# Identifying a crystal with a chosen electron affinity among films with (110) faces

Which of 12 films with (110) faces has an electron affinity of 1.864 eV, within 0.100 eV? We calculate the electron affinity one candidate at a time with r2SCAN+D3(BJ) in VASP. The structures used here were obtained from an earlier relaxation with r2SCAN. Earlier calculations give the band gap of each candidate:

```
candidate      crystal structure    film  band gap (eV)
Mg2Si(110)          antifluorite   4.5 Å            0.8
SnSeS(110)                  Imma  10.6 Å            0.9
Na3Sb(110)                 Fm-3m  10.7 Å            0.7
Li2SiO3(110)              Cmc2_1  14.0 Å            5.0
InAs(110)            zinc blende   8.6 Å            1.2
CuCl(110)            zinc blende   7.5 Å            2.0
NaH(110)               rock salt  10.2 Å            3.5
CsKF2(110)                P4/mmm   5.7 Å            5.1
BaO2(110)                 I4/mmm  16.0 Å            2.7
Na3BrCl2(110)             I4/mmm  11.4 Å            5.6
AlAs(110)            zinc blende  18.1 Å            1.3
AlN(110)             zinc blende   9.3 Å            3.2
```

Among films with (110) faces, previous calculations indicate that those with a larger band gap tend to have a smaller electron affinity. The search uses this trend. Starting with CsKF2(110), we obtain an electron affinity of 0.352 eV. The result falls short of the target. We turn to AlN(110), whose band gap is smaller at 3.2 eV, and obtain 2.687 eV. The last two results, joined by a straight line, point to a band gap of roughly 3.9 eV. NaH(110), with 3.5 eV, is nearest among those left and returns 0.889 eV. Within the candidate set, the search yields no hit. The expected band gap of the wanted crystal, inferred from the results and the guiding rule, lies between 3.2 eV and 3.5 eV. No untried candidate falls in this range. The closest computed value is 2.687 eV, for AlN(110).